**A target band gap among crystals that contain gallium**

Among 15 crystals that contain gallium, the aim is to find one whose band gap equals 2.28 eV to within 0.05 eV. Candidates are calculated one after another with PBE0@PBE in GPAW 26.7.0. The structures were taken from an earlier relaxation with PBE+D3(BJ). The table below lists each candidate together with its mean atomic mass, which is known beforehand.

```
candidate	structure	mean atomic mass (u)
GaBAsN	P-6m2	42.37
GaInSeS	Cm	73.89
Ga2TeSe	P6_3mc	86.50
AlGa9In2Se12	P31m	76.32
Al2Ga9InSe12	P31m	72.66
AlGa2B3N6	Amm2	23.57
Ga4In4Se5S3	P3m1	76.83
GaS	P6_3/mmc	50.89
Ga2In2Se3S	P3m1	79.76
GaSe	P6_3mc	74.35
Al2GaIn3Se3S3	Cm	66.77
GaIn3Se4	Pm	91.26
GaSe	P6_3/mmc	74.35
Ga4TeSe3	P3m1	80.43
Ga7InSe7S	P3m1	74.23
```

Within crystals that contain gallium, earlier results link a higher mean atomic mass to a smaller value of band gap in most cases. The candidates are chosen accordingly.

1. The calculation for GaS, taken first, yields 2.94 eV.
2. This result is too high, so the next candidate has a higher mean atomic mass: Al2GaIn3Se3S3, with 66.77 u. It gives 2.51 eV.
3. Too high a value calls for a higher mean atomic mass, so Al2Ga9InSe12 (72.66 u) follows. It gives 2.45 eV.
4. A straight line through the last two results places the target at a mean atomic mass of about 89.35 u. Of the remaining candidates, GaIn3Se4 comes closest with 91.26 u, and it gives 1.61 eV.
5. A straight line through the previous two results reaches the target at a mean atomic mass of about 76.42 u. Calculating AlGa9In2Se12, the closest remaining candidate at 76.32 u, gives 2.27 eV.

This is the crystal that was looked for, and the search ends.